# Finding a crystal with a given density among crystals that contain oxygen

We are looking for a density of 3.87 g/cm³, within 0.10 g/cm³, among 12 crystals that contain oxygen. The density is calculated for one crystal at a time, with MACE-MPA-0+D3(BJ) in MACE 0.3.16.

The table below gives the mean atomic mass of each candidate, which is known beforehand.

| candidate | structure | mean atomic mass (u) |
|---|---|---|
| Sn4BiSb3O14 | R-3m | 57.9 |
| Na2SeO3 | P321 | 28.8 |
| Ca2ZrTiO6 | Amm2 | 31.5 |
| ScAlO3 | R32 | 24.0 |
| SrTiO3 | R3m | 36.7 |
| Y2AlGaO6 | R-3 | 37.1 |
| Sr2CuBrO2 | R-3m | 58.4 |
| Lu2O3 | R-3c | 79.6 |
| Sr2ZrSnO6 | C2/m | 48.1 |
| Ca2MgHg3O6 | C2/m | 66.9 |
| YCrO3 | Pnma | 37.8 |
| Ba3Si6N2O12 | P-3 | 34.8 |

This trend holds for crystals that contain oxygen in earlier results: a higher mean atomic mass mostly comes with a higher density. It helps us decide which candidate to try.

The first candidate is Ba3Si6N2O12. Its density comes out as 4.13 g/cm³. That's above the target. Next is Ca2ZrTiO6, whose mean atomic mass is lower at 31.5 u, and it gives 3.85 g/cm³. The result is close enough, so the search can stop here with this crystal.